The task is to find, among 12 crystals that contain titanium, a crystal whose density of states near the Fermi level is 0.546 states/eV per atom within 0.020 states/eV per atom. Calculations with PBE in FLEUR treat one candidate after another. Each crystal structure had been relaxed with PBEsol beforehand.

The candidates and their known mean atomic masses are as follows.

| candidate | mean atomic mass (u) |
|---|---|
| TiCr2WC2 (P4mm) | 59.95 |
| Ti3TaSi3Ge (Pmm2) | 60.18 |
| HfTi3Si4 (Pmmm) | 54.30 |
| TiPdSi2 (Pmn2_1) | 52.61 |
| HfTi2V2N5 (Immm) | 44.61 |
| Ti2CuRu (P4mm) | 65.09 |
| HfTi (Pmm2) | 113.18 |
| YTiAl2O6 (P4/mmm) | 28.67 |
| Ti3Al2MoN2 (P3m1) | 40.19 |
| TiTaSiGe (Pm) | 82.38 |
| HfTi3 (Imm2) | 80.52 |
| Ti3Ir3Si2Ge (P-62m) | 94.34 |

Within crystals that contain titanium, earlier results link a higher mean atomic mass to a higher density of states near the Fermi level in most cases. This points the search to the next candidate.

For YTiAl2O6, calculated first, the result is 0.252 states/eV per atom. This is too low, so a crystal with a higher mean atomic mass is next: TiCr2WC2, with 59.95 u. It gives 0.603 states/eV per atom. Based on a straight line through the last two values, the target lies at a mean atomic mass of approximately 54.87 u. The closest candidate not yet calculated is HfTi3Si4, at 54.30 u, and its result is 0.536 states/eV per atom. The search ends with HfTi3Si4: its value of 0.536 states/eV per atom meets the target.